Goal: find among 9 crystals that contain carbon one with a Debye temperature of 640 K within 10 K. Candidates are calculated one after another using PET-MAD-S 1.6 in UPET.

Known mean atomic mass of each candidate:

```
candidate  structure  mean atomic mass (u)
VMoC2           R-3m                  42.7
ZrSi4C5          I-4                  26.4
TaNb2W3C5         Cm                  88.9
TiNb2CN2      I4/mmm                  45.6
ZrHf3CN3        Pmm2                  85.1
ZrTi2WC4       I-4m2                  52.4
ScVC2           R-3m                  30.0
Si4Ge4PbC        R3m                  62.2
Hf2TiC2N        I4mm                  73.8
```

Among crystals that contain carbon, a higher mean atomic mass mostly goes with a lower Debye temperature. This is known from earlier results. The search uses it to pick candidates.

First: ScVC2. Result: 898 K. The value is too high, so the search moves to a higher mean atomic mass. Si4Ge4PbC has 62.2 u, and its result is 257 K. The two latest results on a straight line point to a mean atomic mass near 43.0 u. Of the remaining crystals, VMoC2 is closest, with 42.7 u. It gives 694 K. Linear estimate: mean atomic mass about 45.1 u. Closest left: TiNb2CN2, at 45.6 u. Value: 637 K. This is the crystal the search was for. The search ends.